Strain along [010] under uniaxial stress as a means of fixing the band gap of RbTaO3 (C2/m)

This experiment determines, with PBEsol in VASP, the strain along [010] under uniaxial stress at which RbTaO3 (C2/m) has a band gap within 0.01 eV of 3.41 eV. The protocol allows calculations at 0, +1.2, +2.4 and +3.6 % and at no intermediate or further settings.

Run 1, at +1.2 %, gives 3.51 eV. The result lies above the target. A single run cannot indicate the direction of change, so a second is made at +2.4 %, returning 3.46 eV. A straight line through the last two runs reaches the target at about +3.6 %. The nearest available setting is +3.6 %, which gives 3.41 eV. This meets the target of 3.41 eV within the tolerance, and the search stops here.